At which share of Sb replaced by Bi does the lattice parameter c of B4SbAsP2 (Pmm2) come to 4.8325 Å, within 0.0030 Å? I used r2SCAN calculations in VASP 6.6.1 to find out. Calculations are possible at 0, 33.3, 66.7 and 100 % only, and at no other setting.

I started at 0 %, which gives 4.7943 Å. My first run used a setting at one end of the range, and its value came out too low. That leaves only the settings on one side, so I ran 66.7 % next. It gives 4.8334 Å.

This is within the tolerance, so I ended the search here. From an interpolation between the runs, I estimate that exactly 4.8325 Å is reached near 65.2 %.